### Selection of crystals with the spinel structure by formation energy

The question was which of 13 crystals with the spinel structure had a formation energy of −0.770 eV/atom, within 0.060 eV/atom. The formation energy was calculated for one candidate at a time with PBEsol in VASP. Below, each candidate is listed with its volume per atom, taken from earlier calculations.

| candidate | volume per atom (Å³) |
|---|---|
| Mn2FeO4 | 10.3 |
| CuRh2O4 | 10.9 |
| FeNi2S4 | 14.1 |
| Cr2CuSe4 | 19.1 |
| Cr2CdSe4 | 21.8 |
| FeNi2Se4 | 16.7 |
| Ti2MnO4 | 10.8 |
| CaAl2S4 | 20.7 |
| AlCo2O4 | 9.7 |
| FeNi2O4 | 9.5 |
| Ag2WO4 | 14.2 |
| FeNi2Te4 | 20.6 |
| Mn2SiO4 | 10.4 |

Among crystals with the spinel structure, a larger volume per atom had mostly gone with a higher formation energy in earlier results. The choice was guided by this.

First, FeNi2Se4 was taken, giving a formation energy of −0.303 eV/atom.

Since the value exceeded the target, the next candidate was FeNi2S4, with a smaller volume per atom of 14.1 Å³. Its result was −0.490 eV/atom.

From the last two results, a straight line gave a volume per atom of about 10.2 Å³ for the target. Mn2FeO4, at 10.3 Å³, was the nearest remaining crystal and gave −1.564 eV/atom.

The value lay below the target, so CuRh2O4, with a larger volume per atom (10.9 Å³), followed. It gave −0.761 eV/atom.

With this result the crystal sought was found, and no further candidates were calculated.